The aim of this series of runs is to find the pressure at which the lattice parameter a of InAs (zinc blende) reaches 5.9573 Å, within 0.0060 Å. Each run is an LDA calculation in GPAW. Because runs are possible only at 0, 1, 2, 3 and 4 GPa, any setting outside this list lies beyond what the data set can address.

The search begins at 0 GPa, where the result is 6.0184 Å. The result up to here was too high. Given that pressure usually shortens the lattice parameters, the appropriate next setting was 1 GPa, and it gave 5.9867 Å. A straight line through the last two runs reaches the target at about 1.9 GPa. The nearest available setting is 2 GPa, and the run there gives 5.9575 Å. That result lies close enough to the target of 5.9573 Å, and no further runs were needed.